We have 9 crystals that contain iridium and want the one with a formation energy of −1.694 eV/atom, allowing 0.050 eV/atom. The formation energy is calculated with PBE+U in VASP 6.6.1 for one candidate at a time.

We start from the volume per atom of each candidate, which earlier calculations provide. The values are collected below.

| candidate | volume per atom (Å³) |
|---|---|
| EuIr6Ge4 (P-6m2) | 16.29 |
| Gd2Tb6Ir5C12 (C2/m) | 15.30 |
| GdIr4C4 (P4_2/n) | 12.85 |
| Zn2Fe2Ir2O9 (P-3c1) | 10.84 |
| NiIr3O6 (Cmmm) | 11.51 |
| Mg2Co2Ir2O9 (P-3c1) | 10.56 |
| Pr4Eu3Ir3 (P6_3mc) | 30.64 |
| SrMn3Ir4O12 (Im-3) | 11.29 |
| LiNiIrO4 (P1) | 10.89 |

For crystals that contain iridium, a larger volume per atom mostly goes with a higher formation energy, according to earlier results. This helps us decide which candidate to try. For GdIr4C4, our first candidate, the calculation gives 0.324 eV/atom. We need a lower result, which points to a smaller volume per atom. Mg2Co2Ir2O9, with 10.56 Å³, gives −1.700 eV/atom. That meets the target of −1.694 eV/atom within the tolerance, so this is the crystal we wanted.